Which of 10 crystals of two elements reaches a Young's modulus of 218 GPa, within 8 GPa? To answer this, I computed the Young's modulus of one candidate at a time with PET-MAD-S 1.6 in UPET. The volume per atom of every candidate is known from earlier calculations and is given in the following table.

| candidate | structure | volume per atom (Å³) |
|---|---|---|
| Cu3Pt | Cu3Au type | 12.512 |
| AlRu | P2_13 | 13.850 |
| WAs2 | Cmc2_1 | 17.201 |
| GaSb | zinc blende | 28.905 |
| LiLu | CsCl type | 22.446 |
| LiMg | CsCl type | 20.180 |
| SrHg2 | P6/mmm | 28.688 |
| In5Ag2 | C2/m | 22.549 |
| Cs2S | P6_3/mmc | 38.096 |
| Ta2Br | C2/m | 18.739 |

Among crystals of two elements, a larger volume per atom has in earlier calculations mostly gone together with a lower Young's modulus, and I relied on this to choose the next candidate.

1. My first calculation was for SrHg2, giving 39 GPa.
2. This is too low, so I turned to a crystal with a smaller volume per atom: AlRu, whose volume per atom is 13.850 Å³. It gave 215 GPa.

This matches the target of 218 GPa within the tolerance, so the search ended here after two runs.